### Pressure and the volume per atom of AlRu (CsCl type)

For AlRu (CsCl type), which pressure gives a volume per atom of 12.92 Å³ within 0.02 Å³? Calculations with PET-MAD-S 1.6 in UPET 0.3.1 decide. Runs can be made only at 0, 2.5, 5 and 7.5 GPa.

Starting at 0 GPa: 13.24 Å³. The value so far is too high. Since pressure lowers the volume per atom, the next setting is 2.5 GPa, on the side this indicates. It gives 13.08 Å³.

Estimate (straight line, last two runs): 5.0 GPa. Available setting closest to it: 5 GPa, with 12.93 Å³. This is within the tolerance, and the search ends.

The following table gives every run above, in chronological order.

```
pressure (GPa)  volume per atom (Å³)
0                              13.24
2.5                            13.08
5                              12.93
```